Calculations with PBEsol in ABINIT, one candidate at a time, are used to find which of 10 crystals that contain vanadium has a density of states near the Fermi level of 0.55 states/eV per atom, within 0.01 states/eV per atom.

From earlier calculations we already know the volume per atom of every candidate. These values are collected in the following table.

\begin{tabular}{lrr}
\hline
candidate & structure & volume per atom (Å³) \\
\hline
Ti2VC3 & I4/mmm & 9.52 \\
Ti2VSi3 & Amm2 & 13.68 \\
VMo3 & Fm-3m & 14.71 \\
VMoSi3Ge & Amm2 & 13.37 \\
HfTiVN3 & P3m1 & 9.73 \\
VWN2 & Imm2 & 9.24 \\
VW2 & Fmmm & 14.85 \\
TaVN & P4/nmm & 11.34 \\
NbVMo2 & F-43m & 15.21 \\
Nb3VN4 & P-6m2 & 9.96 \\
\hline
\end{tabular}

For crystals that contain vanadium, earlier results suggest that the density of states near the Fermi level tends to be higher when the volume per atom is larger. We let this guide the search.

We start with Ti2VC3. The calculation gives 0.35 states/eV per atom. We are below the target, so we move to VMoSi3Ge, with a larger volume per atom of 13.37 Å³. Its result is 0.36 states/eV per atom. The result is below the target. The next candidate should have a larger volume per atom, so we take NbVMo2 (15.21 Å³) and obtain 0.72 states/eV per atom. Drawing a straight line through the last two points, we expect the target near a volume per atom of 14.34 Å³. The closest remaining candidate is VMo3, at 14.71 Å³, which yields 0.52 states/eV per atom. From a straight line through the last two results we estimate a volume per atom of 14.79 Å³. The nearest candidate left is VW2, with 14.85 Å³, giving 0.55 states/eV per atom. The result fits the target of 0.55 states/eV per atom, so this is the crystal we wanted. In all, the search took five runs.